Data on GaAlAs2 (P3m1): lattice parameter a versus pressure

The search described below seeks the pressure at which GaAlAs2 (P3m1) has a lattice parameter a of 4.039 Å, within 0.002 Å, with every run done with PBE in VASP. Runs are available at 0, 0.5, 1, 1.5 and 2 GPa and at no other settings, which means the setting in question can only be one of these.

Starting at 2 GPa, the calculation gives 4.009 Å. It is known that pressure usually shortens the lattice parameters. With the current value too low, this pointed the search toward 1 GPa, and the run there gave 4.028 Å. Drawing a straight line through the two most recent points puts the target at roughly 0.42 GPa, and the run at 0.5 GPa, the nearest available setting, yields 4.038 Å. The result is within the tolerance of the target, which concludes the search.